I look for an ionisation energy of 5.229 eV, within 0.040 eV, among 12 sheets that contain arsenic. Each candidate is calculated separately with PBE in GPAW.

Known band gaps of the candidates, from earlier calculations:

| candidate | band gap (eV) |
|---|---|
| SiGeAsP | 1.623 |
| BAs | 0.760 |
| Bi2As2TeSe3S2 | 0.315 |
| AlAs | 1.244 |
| SiGe5As3P3 | 1.518 |
| AsI3 | 2.245 |
| BiAsS3 | 1.012 |
| Si3AsP2 | 1.724 |
| As4Se5S | 1.814 |
| As4SeS5 | 2.155 |
| BiAsTe2Se | 0.689 |
| GeAs | 1.409 |

I rely on a trend seen in earlier results for sheets that contain arsenic: a larger band gap usually means a higher ionisation energy. SiGe5As3P3 comes first. It gives 5.456 eV. Too high. Moving to a smaller band gap, the next choice is AlAs (1.244 eV), which yields 5.210 eV. That is the crystal sought. I needed two runs to find it.